Setting the strain normal to the plane of CuSbS2 (Pnma) through the biaxial strain in the (100) plane

At what biaxial strain in the (100) plane does the strain normal to the plane of CuSbS2 (Pnma) come to -1.192 %, within 0.100 %? The runs below, done with PBEsol in the unnamed code, answer this. Keep in mind that we can run it at -2.4, -1.2, +1.2 and +2.4 %, and at no other setting.

Starting at +1.2 %, the result was -0.675 %. Up to now the value is too high. It is known that a crystal that is stretched in a plane usually gets thinner across it. Following that, the search moves on to +2.4 %, where the result is -1.253 %. This result is close enough to -1.192 %, so no further runs are needed. The search took two runs in total. Interpolating between the runs, exactly -1.192 % would be reached at about +2.27 %.